A series of PBEsol calculations in Quantum ESPRESSO was undertaken to establish the biaxial strain in the (100) plane at which the in-plane stress of RbSn2PCl6 (P4/mmm) lies within 0.10 GPa of 1.11 GPa. It should be noted that results can be obtained only at -2.4, -1.2, +1.2 and +2.4 %.

The initial run was made at +1.2 % and produced 0.80 GPa. The value obtained so far is too low. Since more stretching needs more tensile stress, the next run was made at +2.4 %, which gives 1.48 GPa. The available settings do not permit a result within the tolerance. The results for +1.2 % and +2.4 %, which are adjacent, bracket the target of 1.11 GPa without either falling inside the tolerance. The setting +1.2 % comes nearest, with 0.80 GPa, and linear interpolation gives an estimate of about +1.7 % for the target.